**A target effective hole mass and where to find it among crystals that contain nitrogen**

Among 11 crystals that contain nitrogen, one is sought whose effective hole mass is 0.202 mₑ within 0.040 mₑ. Calculations with PBE+D3(BJ) in VASP are run on one candidate after another.

From earlier calculations, we already know the band gap of every candidate. The table lists them.

```
candidate,band gap (eV)
AlB3P2N2 (Pmm2),0.56
ZnSiN2 (R3m),0.69
B2PN (Cmm2),0.60
AlB7P2N6 (Cm),0.57
SiGeN2 (R3m),1.72
AlB4N5 (Fmm2),2.65
SiPbN2 (R3m),1.11
B4AsN3 (P-6m2),0.40
InB5Sb3N3 (C2),0.44
LiAsNF (R3m),1.46
SiGeN2 (P3m1),1.44
```

Among crystals that contain nitrogen, a larger band gap has mostly gone with a larger effective hole mass in earlier results. That guides the choice here. The search opens with SiGeN2 (R3m), whose effective hole mass is 0.951 mₑ. That is too high, so next is a crystal with a smaller band gap. This is InB5Sb3N3, at 0.44 eV, and it gives 0.204 mₑ. Found it after two runs. The search ends.